Using r2SCAN+rVV10 in the unnamed code, the change in volume per atom was calculated for one candidate at a time, to find which of 15 selenium-doped crystals reaches 1.41 %, within 0.20 %.

For reference, here is the distance to the site's neighbours of every candidate, taken from previous calculations.

| candidate | crystal structure | defect | mean distance to neighbours (Å) |
|---|---|---|---|
| Ge3N4 | P6_3/m | Se-doped, cell of 42 atoms | 1.9837 |
| Y3BiO3 | C2/m | Se-doped, cell of 28 atoms | 2.7446 |
| LiNbO3 | R3c | Se-doped, cell of 40 atoms | 2.4360 |
| RuS2 | Pa-3 | Se-doped, cell of 48 atoms | 2.3738 |
| PbI2 | P3m1 | Se-doped, cell of 36 atoms | 2.9101 |
| InSb | zinc blende | Se-doped, cell of 32 atoms | 2.7842 |
| HgTe | zinc blende | Se-doped, cell of 32 atoms | 2.9549 |
| GeS | Pnma | Se-doped, cell of 32 atoms | 2.5440 |
| ReWTeS3 | P2_1/m | Se-doped, cell of 24 atoms | 2.5257 |
| Bi4Te3 | R-3m | Se-doped, cell of 28 atoms | 2.9029 |
| SiGe | zinc blende | Se-doped, cell of 54 atoms | 2.5809 |
| Cd2Si2As3P | C2 | Se-doped, cell of 32 atoms | 2.5902 |
| Sc2AlN3 | P4/mmm | Se-doped, cell of 48 atoms | 2.4482 |
| Ge2Sb2Te5 | P-3m1 | Se-doped, cell of 36 atoms | 3.0763 |
| Sr3Ti2O7 | I4/mmm | Se-doped, cell of 48 atoms | 2.4000 |

Earlier data on selenium-doped crystals point the way here. Those with a larger distance to the site's neighbours mostly show a smaller change in volume per atom.

1. Starting with Se-doped HgTe, the calculated change in volume per atom is -1.05 %.
2. The result lies below the target. We therefore moved to a smaller distance to the site's neighbours and tried Se-doped Cd2Si2As3P (2.5902 Å), which gives 1.46 %.

That matches the target of 1.41 %, and the search ends with this crystal.